PBE calculations in VASP, one candidate at a time, are used to find which of 15 crystals with the rock-salt structure has a density of 6.3 g/cm³ to within 0.4 g/cm³.

Candidates with their known mean atomic mass:

| candidate | mean atomic mass (u) |
|---|---|
| KPt | 117 |
| BeAu | 103 |
| IrBi | 201 |
| EuIr | 172 |
| PtGe | 134 |
| ZrN | 53 |
| GaCo | 64 |
| BP | 21 |
| ZnIn | 90 |
| SnAs | 97 |
| LiCl | 21 |
| VI | 89 |
| WSn | 151 |
| NaLu | 99 |
| TbW | 171 |

The choice of candidates follows a trend seen earlier for crystals with the rock-salt structure. Those with a higher mean atomic mass mostly have a higher density.

The search starts at TbW, which gives a density of 11.6 g/cm³. To bring the value down, SnAs is chosen for its lower mean atomic mass (97 u). Result: 6.6 g/cm³. This crystal is the one that was looked for, and the search ends.